Of 11 crystals of space group Cm, one was sought with a band gap of 3.5 eV, within 0.1 eV. The band gap was calculated candidate by candidate, using HSE06 in VASP 6.6.1. The calculations started from structures already relaxed with PBEsol.

Listed below is the mean atomic mass of each candidate, known in advance.

```
candidate,mean atomic mass (u)
Ba3SrMg2P3Cl3,62.29
Al2In3Sb5,100.72
GaInSbP,84.32
Ba3SrSn2O8,61.79
Sn3TeSe4S,92.41
Ge3Sn2Se2S3,70.94
AlIn2Sb2P,88.52
Al5InAs5P,54.61
Si7Ge5,46.65
Cd2MoSiO7,41.90
Ge2Bi2Se5,106.45
```

Previous results for crystals of space group Cm had shown that the band gap was mostly smaller where the mean atomic mass was higher. This was used to pick candidates. Started with Ba3SrMg2P3Cl3, which gave 0.7 eV. Since the value was too low, the next candidate needed a lower mean atomic mass. Cd2MoSiO7, at 41.90 u, was run and gave 3.7 eV. A straight line through the last two results put the target at a mean atomic mass of about 43.26 u. Of those left, Si7Ge5 came nearest (46.65 u) and gave 1.1 eV. The search ended without a match. The results so far and the rule guiding the search indicated that the wanted crystal should have a mean atomic mass between 41.90 u and 46.65 u, but none of the untried candidates fell in that range. The closest result was that of Cd2MoSiO7, at 3.7 eV.